**Target density of TiN (rock salt) and the biaxial strain in the (110) plane that yields it**

This section determines the biaxial strain in the (110) plane that gives TiN (rock salt) a density of 5.562 g/cm³, within 0.006 g/cm³, from PBEsol calculations in VASP 6.6.1. The available settings are limited to -0.5, 0, +0.5 and +1 %.

A first run at 0 % gives a value of 5.522 g/cm³. We know that stretching a crystal usually lowers its density. As the present value is too low, the search continues with −0.5 % and obtains 5.560 g/cm³. This value is within the tolerance, which ends the search.